# Searching lanthanum-doped crystals that contain oxygen for a wanted change in volume per atom

To find a change in volume per atom of 3.733 % within 0.200 % among 14 lanthanum-doped crystals that contain oxygen, we calculated the candidates one at a time with PBEsol in the unnamed plane-wave code. Earlier calculations give the distance to the site's neighbours of each candidate, listed below.

```
candidate,crystal structure,defect,mean distance to neighbours (Å)
Ba6NO3F2,C2/m,"La-doped, cell of 36 atoms",2.55
CaCu2O3,Pmmn,"La-doped, cell of 48 atoms",2.43
ThSiO4,I4_1/amd,"La-doped, cell of 48 atoms",2.46
Ba2Nb5O9,P4/mmm,"La-doped, cell of 32 atoms",2.85
YCuO2,R-3m,"La-doped, cell of 28 atoms",2.40
Y3TaO7,Cmcm,"La-doped, cell of 44 atoms",2.53
ZrHfTi2O8,Pm,"La-doped, cell of 48 atoms",2.33
SrO2,Cmcm,"La-doped, cell of 36 atoms",2.46
TaIrO4,Pmn2_1,"La-doped, cell of 24 atoms",2.35
BaBiO3,C2/m,"La-doped, cell of 30 atoms",2.43
Mg2Zn5O7,R3m,"La-doped, cell of 42 atoms",2.25
MgZnO2,Cm,"La-doped, cell of 32 atoms",2.25
HfTi2VO8,P2,"La-doped, cell of 48 atoms",2.36
LiNbO3,R3c,"La-doped, cell of 40 atoms",2.32
```

Among lanthanum-doped crystals that contain oxygen, a larger distance to the site's neighbours has mostly gone with a smaller change in volume per atom in earlier results, and the search uses that as a guide.

Starting with La-doped ThSiO4, we get 0.504 %.

The result is below the target, so the next candidate should have a smaller distance to the site's neighbours. La-doped Mg2Zn5O7, with 2.25 Å, comes out at 3.611 %.

That matches the target of 3.733 %, so the search ends here.